Thickness of a film with (11-20) faces and the minimum direct gap of Cs2PtI3Cl3 (R3m)

Search log for Cs2PtI3Cl3 (R3m): which thickness of a film with (11-20) faces gives a minimum direct gap of 1.598 eV, with a tolerance of 0.020 eV? Each point is a PBE calculation in GPAW 26.7.0. Available settings for the runs: 4, 8, 12.1 and 16.1 Å, and no others.

Starting point 8 Å yields 1.405 eV. Below target so far. To find out which way to go, the next run is at 16.1 Å and gives 1.185 eV.

The last step moved away from the target, so the search turns to 4 Å on the opposite side, with 1.606 eV. The result at 4 Å, 1.606 eV, lies within the tolerance, so the search stops here after three runs.